At which pressure does the mean nearest-neighbour distance of ScAlBi2O6 (P4/mmm) reach 2.0545 Å, within 0.0020 Å? This is answered with TPSS calculations in VASP 6.6.1. The available settings are limited to 0, 4, 8 and 16 GPa.

First run, at 16 GPa: 2.0189 Å. Pressure usually brings the atoms closer together. With the value too low, the next run uses 8 GPa and gives 2.0412 Å. A straight line through the last two runs reaches the target at about 3.2 GPa. The nearest available setting, 4 GPa, gives 2.0538 Å. The target is 2.0545 Å, and this result is within tolerance. The search ends after three runs.